Using PET-OMat-S in UPET 0.3.1, we look for the strain along [010] under uniaxial stress at which the density of Co2PdPbO4 (P2/m) equals 8.798 g/cm³ to within 0.008 g/cm³. The choice is limited to -1.5, -0.75, 0, +0.75 and +1.5 %. Runs at other settings are not possible.

We start at 0 % and obtain 8.754 g/cm³. The result so far is too low, and stretching a crystal usually lowers its density. On that basis the search continues with -0.75 %, which returns 8.794 g/cm³. Since this is within the tolerance, we stop here.